This search covers 8 crystals that contain oxygen. It seeks a band gap of 0.713 eV (tolerance 0.050 eV) and calculates it with r2SCAN in VASP for one candidate at a time. Structural relaxation used a different method, r2SCAN+D3(BJ).

Already available for all candidates is the mean atomic mass:

| candidate | structure | mean atomic mass (u) |
|---|---|---|
| MgSn5O6 | Cm | 59.5 |
| PtO2 | CdI2 type | 75.7 |
| ZnSn3O4 | Pmm2 | 60.7 |
| CdHg3O4 | Pm | 97.3 |
| SnO2 | P6_3mc | 50.2 |
| ZnSn5O6 | Pm | 62.9 |
| CrO3 | Ama2 | 25.0 |
| Cd2SO4 | P2/c | 45.8 |

Guide for crystals that contain oxygen, from earlier results: a higher mean atomic mass mostly comes with a smaller band gap.

Calculated first, CrO3 has a band gap of 2.001 eV. That is too high, so a crystal with a higher mean atomic mass is next: ZnSn5O6, at 62.9 u. It gives 0.746 eV. The result for ZnSn5O6, 0.746 eV, is within tolerance. In all, two runs.